Which of 11 films with (010) faces that contain silicon has a density of states near the Fermi level of 0.82 states/eV per atom, within 0.02 states/eV per atom? To find out, the density of states near the Fermi level is calculated with r2SCAN in VASP 6.6.1, one candidate at a time.

Earlier calculations give the mean nearest-neighbour distance of each candidate, as listed below.

```
candidate         crystal structure    film  mean nearest-neighbour distance (Å)
NiSi(010)                      Pmmn  16.4 Å                               2.3125
CoPtSi2(010)                 Pmc2_1  11.8 Å                               2.2772
TiCoSi4(010)                   Amm2   5.2 Å                               2.3733
Pd2SiGe(010)                 Pmc2_1  12.3 Å                               2.4413
CoNi3Si4(010)                Pmc2_1  11.3 Å                               2.2431
Zr3Ru2MoSi3(010)               Amm2   5.9 Å                               2.5547
HfTiSi2(010)                 P2_1/m   7.4 Å                               2.4889
MoSiGe(010)                    Fdd2   8.8 Å                               2.4908
Ti2Ni2SiGe(010)              P2_1/m   3.7 Å                               2.3489
HfTiSiGe(010)                P2_1/m   3.7 Å                               2.5804
CoNiSiGe(010)                Pmc2_1  17.5 Å                               2.2705
```

Earlier results for films with (010) faces that contain silicon show that those with a larger mean nearest-neighbour distance mostly have a higher density of states near the Fermi level. This guides the choice of the next candidate.

The search starts with NiSi(010), whose density of states near the Fermi level turns out to be 0.29 states/eV per atom. The result is too low. Aiming higher, we pick a candidate with a larger mean nearest-neighbour distance, namely HfTiSiGe(010) with 2.5804 Å, and obtain 1.03 states/eV per atom. The last two results, taken along a straight line, suggest a mean nearest-neighbour distance of about 2.5044 Å. Among the remaining candidates, MoSiGe(010) with 2.4908 Å lies closest. Its result is 0.49 states/eV per atom. If the last two results are joined by a straight line, the target falls at a mean nearest-neighbour distance of roughly 2.5456 Å. Of the remaining crystals, Zr3Ru2MoSi3(010) (2.5547 Å) is nearest, and it yields 0.82 states/eV per atom. That is close enough to the target to end the search, after four runs, with this crystal.